This search looks for the pressure that brings the minimum direct gap of ZnCd2Te3 (I-4m2) to 0.89 eV, with a tolerance of 0.01 eV, using PBEsol calculations run in VASP. The available settings for this search are 0, 1, 2, 3 and 4 GPa, so the answer has to be taken from these alone.

A first calculation at 1 GPa gives a value of 0.82 eV. Because the value lies below the target and the direction is not yet known, we add a run at 0 GPa. It yields 0.75 eV. From a straight line through the latest two values, the target falls at roughly 2.0 GPa. Running the nearest setting, 2 GPa, gives 0.89 eV. Since this matches the target of 0.89 eV within the tolerance, no further runs are needed.